## Locating the shear strain between [010] and [001] at which ZrHf4S10 (C2/m) attains a prescribed mean nearest-neighbour distance

The question here is at which shear strain between [010] and [001] the mean nearest-neighbour distance of ZrHf4S10 (C2/m) reaches 2.5399 Å, within 0.0007 Å, and calculations with rev-vdW-DF2 in VASP are used to answer it. At our disposal are runs at the settings 0, +1.5, +3 and +4.5 % and at no others, and it is within this set that the answer has to be found.

The first run, at 0 %, gives 2.5430 Å. The search began at an end of the available settings, where the result proved too high. With every remaining option on the opposite side, the natural next step was +3 %, and it produced 2.5346 Å. Taking the last two results as lying on a straight line gives an estimate of about +1.1 % for the target. The closest setting available is +1.5 %, where the calculation gives 2.5395 Å. With this value inside the tolerance, the search comes to an end.